Question: what biaxial strain in the (11-20) plane gives ZnCoTe2 (P3m1) a Fermi velocity of 3.09 ×10⁵ m/s, within 0.01 ×10⁵ m/s? The runs below use PBE as implemented in GPAW. I can run calculations only at the following settings: -1.5, -0.75, 0, +0.75 and +1.5 %.

I start at 0 % and obtain 3.00 ×10⁵ m/s. This is too low. A single run does not tell me the direction, so I add a run at +1.5 % and get 2.87 ×10⁵ m/s. A straight line through the last two runs reaches the target at about -1.04 %. The nearest available setting is -0.75 %, which gives 3.09 ×10⁵ m/s. It matches the target of 3.09 ×10⁵ m/s within the tolerance. Search complete.